Goal: a uniaxial stress of -1.2 GPa for In8Te3Se3S2 (P3m1), within 0.1 GPa, set by strain along [1-100] under uniaxial stress. All runs are PET-OMat-S+D3(BJ) calculations in UPET. Calculations can be set up at -2.4, -1.2, +1.2 and +2.4 % and at no other settings.

Starting at +1.2 % gives 0.6 GPa. The value is too high. Since more stretching needs more tensile stress, the next run uses -1.2 %, which gives -0.6 GPa. A linear estimate from the last two runs puts the target at about -2.4 %. The run at -2.4 %, the closest setting, gives -1.2 GPa. The target is met within the tolerance, which ends the search.